**Finding the right biaxial strain in the (0001) plane for a chosen in-plane stress in AuSn (NiAs type)**

We look for the biaxial strain in the (0001) plane that gives AuSn (NiAs type) an in-plane stress of 2.7 GPa, within 0.3 GPa. Each run is an r2SCAN calculation in GPAW. Runs were possible at a fixed set of settings only. These were -2, -1, +1 and +2 %.

The first run is at +1 %. It gives 1.5 GPa.

The search tries +2 % next and gets 2.9 GPa. The reason for this choice is simple. The value was too low, and more stretching needs more tensile stress.

The value is within the tolerance. No further runs are needed.